# Biaxial strain in its plane needed to reach a target band gap in WMoO6 (single layer)

At which biaxial strain in its plane does the band gap of WMoO6 (single layer) reach 0.960 eV, within 0.030 eV? This is answered here by calculations with PBEsol in VASP. The data set covers the settings -2, -1, 0, +1 and +2 % and no others.

A first calculation at -2 % yields 0.831 eV.

Run one used an extreme setting and fell short of the target. With only one direction left to try, 0 % came next and gave 1.131 eV.

A straight line through the last two runs reaches the target at about -1.1 %. The nearest available setting is -1 %, which gives 0.975 eV.

This meets the target within the tolerance, and the search stops after three runs.

The table below lists every run described above, in the order in which it was carried out.

| strain (%) | band gap (eV) |
|---|---|
| -2 | 0.831 |
| 0 | 1.131 |
| -1 | 0.975 |